## Selecting a crystal by maximum zone-centre phonon frequency without LO shift from crystals of the CsCl type

The goal is a maximum zone-centre phonon frequency without LO shift of 245.4 cm⁻¹, with a tolerance of 10.0 cm⁻¹. We go through 14 crystals of the CsCl type one at a time and calculate the maximum zone-centre phonon frequency without LO shift with optB86b-vdW in VASP.

From earlier calculations, the mean nearest-neighbour distance of every candidate is already known:

```
candidate  mean nearest-neighbour distance (Å)
LiPd                                      2.57
LiAu                                      2.68
LiPt                                      2.54
ZrZn                                      2.87
YCu                                       2.98
ZnCu                                      2.55
YRh                                       2.95
ZnNi                                      2.48
ZnAg                                      2.73
LiZn                                      2.66
FeNi                                      2.45
ZnAu                                      2.74
FePd                                      2.62
HfZn                                      2.84
```

The choice follows a trend in earlier results for crystals of the CsCl type: where the mean nearest-neighbour distance is larger, the maximum zone-centre phonon frequency without LO shift is mostly lower.

A calculation on YRh opens the search and returns 146.5 cm⁻¹. The result lies below the target. We move to a smaller mean nearest-neighbour distance and take ZnAu (2.74 Å), which yields 136.8 cm⁻¹. Contrary to the rule of thumb, ZnAu lands further from the target, which shows that the mean nearest-neighbour distance is not the only factor. We continue. Since the value is too low, the next choice is ZnCu, with a smaller mean nearest-neighbour distance of 2.55 Å. The calculation returns 199.4 cm⁻¹. This is too low, so the next candidate has a smaller mean nearest-neighbour distance: ZnNi, at 2.48 Å. It gives 240.5 cm⁻¹. This crystal matches the target of 245.4 cm⁻¹, so no further candidate is needed.